# Which share of V replaced by Mo brings the density of states near the Fermi level of VB2 (P6/mmm) to a set value

For VB2 (P6/mmm), the density of states near the Fermi level is to be brought to 0.440 states/eV per atom, within 0.005 states/eV per atom, by choosing the share of V replaced by Mo. Calculations with r2SCAN in VASP at different settings settle the question. The geometries were taken from an earlier relaxation with PBEsol, a method different from the one used here. Here the available settings are 0, 33.3, 66.7 and 100 %, and results exist for no others.

The search opens with a run at 100 %, which gives 0.458 states/eV per atom. We started at one end of the available settings, and the value there is too high. Only the settings on the opposite side can help, so the next run uses 33.3 % and yields 0.397 states/eV per atom. The linear estimate from the last two runs is about 80 %, so the next run is at the nearest available setting, 66.7 %. It gives 0.440 states/eV per atom. This is within the tolerance, so the search ends here after three runs.